Candidates are taken from 10 crystals of space group P3m1 and calculated one by one with VASP 6.6.1 at the PBEsol level, until one has a maximum zone-centre phonon frequency without LO shift within 10.0 cm⁻¹ of 424.3 cm⁻¹.

Earlier calculations give the following volume per atom for each candidate.

```
candidate,volume per atom (Å³)
Al6AsP5,20.9
ZrHf2C2N,12.1
Ga6Sb3AsP2,24.7
ScInO3,11.7
ZnHgS2,22.2
Cr2SeS,21.5
Ga3AsN4,12.4
TiMoSi,15.5
AlGaAsP,21.5
Ga2InSbAs2,26.5
```

For crystals of space group P3m1, earlier results indicate that the maximum zone-centre phonon frequency without LO shift is mostly lower where the volume per atom is larger. Candidates are selected accordingly.

The first candidate is Ga3AsN4. Its maximum zone-centre phonon frequency without LO shift is 612.0 cm⁻¹. Too high. Next candidate with a larger volume per atom: Cr2SeS (21.5 Å³), result 309.0 cm⁻¹. Too low. Next candidate with a smaller volume per atom: TiMoSi (15.5 Å³), result 420.8 cm⁻¹. This crystal is the one that was looked for.